There are 12 films that contain aluminium to choose from. We want one whose ionisation energy is 4.818 eV, to within 0.050 eV. The ionisation energy is calculated for each candidate in turn, with the unnamed plane-wave code at the r2SCAN level.

Earlier calculations give the band gap of each candidate. The table below lists them.

```
candidate             crystal structure                     film  band gap (eV)
Al5Ga5In5Sb6As9(010)                  –  10 Å, Sb at the surface            0.5
AlGa2As3(100)                      Imm2                    4.0 Å            2.0
AlGaAsN(11-20)                     P3m1                   10.8 Å            0.2
GaAlAs2(100)                     Pmn2_1                   12.2 Å            1.3
AlInP2(010)                      Pmc2_1                   13.8 Å            1.7
Al3As2P(11-20)                     P3m1                    9.9 Å            1.2
AlGa3As2P2(010)                      Cm                    7.9 Å            1.5
Al2GaAsP2(010)                     Imm2                    5.9 Å            0.7
AlCuO2(10-10)                  P6_3/mmc                   12.3 Å            1.7
Al2O3(11-20)                        R3m                    9.0 Å            4.1
Al2Ga3SbP4(11-20)                   R3m                    3.9 Å            2.1
LiAlO2(11-20)                      R-3m                    8.4 Å            4.2
```

Among films that contain aluminium, a larger band gap mostly goes with a higher ionisation energy. This comes from earlier results. It helps us pick the next candidate.

The search begins with Al3As2P(11-20), which gives 5.710 eV. Too high. We move to a smaller band gap and try AlGaAsN(11-20) (0.2 eV). The result is 4.836 eV. This crystal meets the target of 4.818 eV within the tolerance. We stop here, after two runs.